# Target in-plane stress for Si4Ge3Sn (Pm) through adjustment of the biaxial strain in the (001) plane

We want to find the biaxial strain in the (001) plane at which Si4Ge3Sn (Pm) has an in-plane stress of -3.342 GPa, give or take 0.300 GPa. The runs use PBEsol in VASP. The choice is limited to -2, -1, +1 and +2 %. Runs at other settings are not possible.

Our starting point is +1 %, which gives 1.646 GPa. The result so far is too high, and more stretching needs more tensile stress. On that basis the search continues with -1 %, which returns -1.661 GPa.

A linear estimate from the last two runs puts the target near -2.0 %. We run at -2 %, the closest setting available, and get -3.461 GPa. That is close enough to the target of -3.342 GPa, and the search stops after three runs.